For PtS2 (single layer), the biaxial strain in its plane is sought that gives an electron affinity of 4.41 eV to within 0.01 eV. Each setting is evaluated with HSE06@PBE in GPAW. Before these calculations, all structures had been relaxed using PBE. Calculations are available only at 0, +1.2, +2.4 and +4.8 %, so the question can be answered only for these settings.

The search begins at +1.2 %, where the result is 4.49 eV.

Because the value exceeds the target and one run gives no direction, the next calculation is made at +4.8 %, with the result 4.70 eV.

A straight line through the last two runs reaches the target at about -0.2 %. The nearest available setting is 0 %, which gives 4.41 eV.

The result is close enough to the target value of 4.41 eV, so the search ends after three runs.

In order of execution, the runs are summarized in the table below.

\begin{tabular}{lr}
\hline
strain (\%) & electron affinity (eV) \\
\hline
1.2 & 4.49 \\
4.8 & 4.70 \\
0 & 4.41 \\
\hline
\end{tabular}